At which pressure does the mean nearest-neighbour distance of Zn2HgTe2Se (P3m1) reach 2.566 Å, within 0.004 Å? Calculations with PBEsol in VASP are used to answer this question. Calculations are available only at the following settings: 0, 2, 4 and 6 GPa.

The search begins at 0 GPa, where the result is 2.602 Å. It is well established that pressure usually brings the atoms closer together. As the current result was too high, the setting 2 GPa was the sensible next choice, and it returned 2.568 Å. This meets the target within the tolerance, and two runs were needed in all.